The aim is to find which of 9 antimony-doped crystals has a substitution energy of 1.86 eV, within 0.08 eV. The substitution energy is calculated for one candidate at a time with r2SCAN in the unnamed code. The change in volume per atom of each candidate is known from earlier calculations and is listed in the table below.

<table>
<tr><th>candidate</th><th>crystal structure</th><th>defect</th><th>change in volume (%)</th></tr>
<tr><td>GaAs</td><td>zinc blende</td><td>Sb-doped, cell of 32 atoms</td><td>3.125</td></tr>
<tr><td>Si4Ge3SnC2</td><td>Cm</td><td>Sb-doped, cell of 30 atoms</td><td>1.810</td></tr>
<tr><td>Re3MoTe4S4</td><td>R3m</td><td>Sb-doped, cell of 48 atoms</td><td>3.048</td></tr>
<tr><td>Si2GeC</td><td>P3m1</td><td>Sb-doped, cell of 36 atoms</td><td>1.875</td></tr>
<tr><td>AlCo2Si2</td><td>P-3m1</td><td>Sb-doped, cell of 45 atoms</td><td>1.778</td></tr>
<tr><td>Hf2Ti2NbN5</td><td>R3m</td><td>Sb-doped, cell of 40 atoms</td><td>2.074</td></tr>
<tr><td>Si3GeSn2N8</td><td>Pm</td><td>Sb-doped, cell of 28 atoms</td><td>0.089</td></tr>
<tr><td>Mo3Ge</td><td>Pm-3n</td><td>Sb-doped, cell of 32 atoms</td><td>1.269</td></tr>
<tr><td>IrSn2</td><td>fluorite</td><td>Sb-doped, cell of 24 atoms</td><td>0.328</td></tr>
</table>

For antimony-doped crystals, earlier results show that a larger change in volume per atom mostly goes with a higher substitution energy, and the choice of candidates followed this trend. For the first candidate, Sb-doped Si3GeSn2N8, the result is 1.74 eV. Too low, so a crystal with a larger change in volume per atom is tried: Sb-doped IrSn2, at 0.328 %, which gives 0.06 eV. The result of Sb-doped IrSn2 goes against the rule of thumb and lies further from the target, so the change in volume per atom does not explain everything. The search continues. Since the value is too low, the next candidate is Sb-doped Mo3Ge, with a larger change in volume per atom of 1.269 %. Its result is 1.13 eV. A straight line through the last two results suggests a change in volume per atom near 1.911 %. Of those remaining, Sb-doped Si2GeC (1.875 %) is closest, and it gives 1.85 eV. The result matches the target of 1.86 eV within the tolerance, so this crystal is the one sought.